### Finding the biaxial strain in the (0001) plane at which IrRu (WC type) has the desired Fermi velocity

At what biaxial strain in the (0001) plane does the Fermi velocity of IrRu (WC type) reach 5.397 ×10⁵ m/s, within 0.030 ×10⁵ m/s? This is determined by calculations with TPSS in Quantum ESPRESSO 7.5. Structural relaxation had been carried out earlier with PBE, not with the method of these calculations. Calculations are possible at -3.6, -2.4, -1.2 and 0 % and at no other settings.

At 0 %, the first calculation yields 5.121 ×10⁵ m/s. Since the first run was made at an extreme setting and returned a value that was too low, the search can continue in one direction only. The next run used -2.4 % and gave 5.331 ×10⁵ m/s. A straight line through the last two runs reaches the target at about -3.2 %. The nearest setting available is -3.6 %, which gives 5.493 ×10⁵ m/s. Since -3.6 % and -2.4 % are neighbours among the available settings and bracket the target of 5.397 ×10⁵ m/s without either meeting the tolerance, no suitable setting exists. The better of the pair is -2.4 %, which gives 5.331 ×10⁵ m/s. A linear fit between the two results puts the crossing at about -2.9 %.